For SnPbAs2 (R3m), the biaxial strain in the (0001) plane is varied until the volume per atom comes to 33.97 Å³ within 0.07 Å³. Runs use Quantum ESPRESSO 7.5 with PBE+D3(BJ). Only the settings -1.6, -0.8, 0, +0.8 and +1.6 % are available for runs.

The search starts at −1.6 % with a result of 32.89 Å³. So far the value is too low. Given that stretching a crystal usually gives it more volume, −0.8 % is run next and produces 33.27 Å³.

A straight line through the last two runs reaches the target at about +0.67 %. The nearest available setting, +0.8 %, gives 34.01 Å³. This is within the tolerance, so the search ends.

All runs from the steps above are collected here in the order of execution.

```
strain (%)	volume per atom (Å³)
-1.6	32.89
-0.8	33.27
0.8	34.01
```